## Selecting a crystal with a set ionisation energy from films with (11-20) faces that contain selenium

Task: find which of 11 films with (11-20) faces that contain selenium has an ionisation energy of 5.948 eV, within 0.040 eV. The ionisation energy is calculated for one candidate at a time with PBE in Quantum ESPRESSO.

Earlier calculations give the mean nearest-neighbour distance of each candidate:

```
candidate          crystal structure                     film  mean nearest-neighbour distance (Å)
AlInCu2Se4(11-20)              P-3m1                    3.9 Å                                2.378
Hg5Te2Se2S(11-20)                R3m                    4.5 Å                                2.630
ZnHg4Se5(11-20)                  R3m                    4.4 Å                                2.556
Zn3Se2S(11-20)                  P3m1                    4.0 Å                                2.337
Ca2Zn2SeS3(11-20)               P3m1                    8.3 Å                                2.460
Zn4CdSe5(11-20)                  R3m                    8.2 Å                                2.453
CdHgSeS(11-20)                     –   8 Å, Se at the surface                                2.543
Y2Al2SeO5(11-20)                   –  11 Å, Se at the surface                                2.009
CdPbTeSe(11-20)                  R3m                    6.5 Å                                2.780
Sn5Se3S2(11-20)                 R-3m                    4.2 Å                                2.716
ZnCdSe2(11-20)                  P3m1                    4.2 Å                                2.455
```

Within films with (11-20) faces that contain selenium, candidates with a larger mean nearest-neighbour distance have mostly shown a lower ionisation energy in earlier results, which directs the selection.

Starting with Y2Al2SeO5(11-20), the result is 6.962 eV. Next, with a larger mean nearest-neighbour distance: AlInCu2Se4(11-20) (2.378 Å), giving 5.705 eV. From a straight line through the last two runs, the target lies near a mean nearest-neighbour distance of 2.307 Å. Zn3Se2S(11-20) (2.337 Å) is nearest among the rest and gives 5.931 eV. The crystal therefore meets the target 5.948 eV, which completes the search.